Which of 14 crystals of space group R-3m has a band gap of 1.216 eV, within 0.200 eV? We calculate the band gap with PBEsol in VASP, one candidate at a time.

The table lists the formation energy of every candidate, taken from earlier calculations.

| candidate | formation energy (eV/atom) |
|---|---|
| KNaF2 | -2.6882 |
| RbLuSe2 | -1.6838 |
| Li4PCl | -0.9723 |
| ZrHf3O8 | -3.5947 |
| Bi3Sb2Te5 | -0.0523 |
| Bi2S3 | 0.1691 |
| Al6O | -0.4086 |
| SrZn3O4 | -1.6252 |
| Cs4HfGeCl12 | -1.7934 |
| ZrC | 0.2165 |
| LiWO2 | -1.8587 |
| Y2AlGa2N5 | -0.9487 |
| BaSrCl2F2 | -3.0286 |
| K4BeAs2 | -0.3842 |

Among crystals of space group R-3m, a higher formation energy mostly goes with a smaller band gap, according to earlier results. This guides our next pick.

We begin the search with KNaF2 and obtain 6.058 eV. Since the value lies above the target, we move to a higher formation energy and take ZrC, at 0.2165 eV/atom. It yields 0.000 eV. Joining the last two results with a straight line, we expect the target near a formation energy of -0.3665 eV/atom. The nearest candidate left is K4BeAs2, with -0.3842 eV/atom. It yields 0.914 eV. We fit a straight line to the last two results and read off a formation energy of about -0.5827 eV/atom. Next is Al6O, whose formation energy of -0.4086 eV/atom is closest. It gives 0.000 eV. The value for Al6O departs from the target, against expectation. We keep in mind that the formation energy is only a guide, and go on. Since the value lies below the target, we move to a lower formation energy and take Li4PCl, at -0.9723 eV/atom. It yields 0.677 eV. A straight line through the last two results puts the target at a formation energy of about -1.4211 eV/atom. Of the candidates left, SrZn3O4 comes nearest (-1.6252 eV/atom), and it gives 1.353 eV. With this crystal the search is complete after six runs, since it is the one we are looking for.